This search looks for the shear strain between [010] and [001] that gives AlGaBP3 (C222_1) a band gap of 1.041 eV ± 0.006 eV. The runs are made with PBEsol in GPAW 26.7.0. The structures were not relaxed with the method used here. They were relaxed with PBE first. The available settings are limited to 0, +1.5, +3 and +4.5 %.

The search starts at 0 %. The result is 1.113 eV. At the extreme setting of the first run, the value is too high. This leaves settings on one side only. The search moves to +1.5 %. It gives 1.098 eV. The last step went the right way, but not far enough. The next run goes further, to +3 %. It gives 1.045 eV. This meets the target of 1.041 eV. The search took three runs.